We ask which of 10 crystals that contain ruthenium has an elastic constant C33 of 300.0 GPa, within 10.0 GPa. We compute the elastic constant C33 for one candidate at a time with MACE-MPA-0 in MACE.

The table gives the formation energy of the candidates, taken from earlier calculations.

| candidate | formation energy (eV/atom) |
|---|---|
| NbRu2PbO6 (P4/mmm) | −0.9625 |
| Co3Ru2Si10 (R-3m) | −0.3949 |
| TiAl2RuW (I4mm) | −0.4188 |
| CaRu2AsP (I4mm) | −0.7986 |
| NbAl2Ru3 (P4/mmm) | −0.6021 |
| Ca2LaRuO6 (R-3) | −2.5231 |
| Ba3ZrRu2O9 (P-3m1) | −2.3880 |
| RuMoN2 (P4/mmm) | 0.3061 |
| PtRu5 (P-6m2) | 0.0251 |
| Al2CuRu (P4/mmm) | −0.5309 |

Previous results on crystals that contain ruthenium indicate that the elastic constant C33 is mostly higher where the formation energy is higher. The search relies on this trend.

1. Our first candidate, PtRu5, yields 558.5 GPa.
2. The value lies above the target, so we move to a lower formation energy. Ba3ZrRu2O9 has −2.3880 eV/atom and gives 256.6 GPa.
3. The result is too low. We therefore pick a crystal with a higher formation energy: NbRu2PbO6, at −0.9625 eV/atom. It gives 300.9 GPa.

It matches 300.0 GPa within the tolerance. The search ends after three runs.